## Dependence of the mean nearest-neighbour distance of Ca2SiO4 (I4/mmm) on biaxial strain in the (100) plane

Target: a mean nearest-neighbour distance of 1.9204 Å ± 0.0020 Å for Ca2SiO4 (I4/mmm). Setting varied: biaxial strain in the (100) plane. Method: PBEsol in the unnamed plane-wave code. Runs are available only at -1, 0, +1 and +2 %.

The first run, at 0 %, gives 1.9341 Å. The current value is too high, and stretching a crystal usually moves its atoms apart. This points to -1 % as the next setting. It gives 1.9190 Å. This is within the tolerance, and the search ends.